### Biaxial strain in the (001) plane as a control on the mean nearest-neighbour distance of Sr2Ti2Sb2OF2 (I4/mmm)

For Sr2Ti2Sb2OF2 (I4/mmm), the question is which biaxial strain in the (001) plane yields a mean nearest-neighbour distance of 2.477 Å within 0.001 Å. Calculations with RPBE, carried out in SIESTA 5.4.2, provide the answer. It should be kept in mind that the calculations were restricted to 0, +0.5, +1 and +1.5 %.

The first run, at +1 %, gives 2.488 Å.

The current value is too high, and the physics offers a clear guide here: stretching a crystal usually moves its atoms apart. Following this, the search turns to 0 %, where the value is 2.477 Å.

This meets the target of 2.477 Å within the tolerance, which concludes the search after two runs.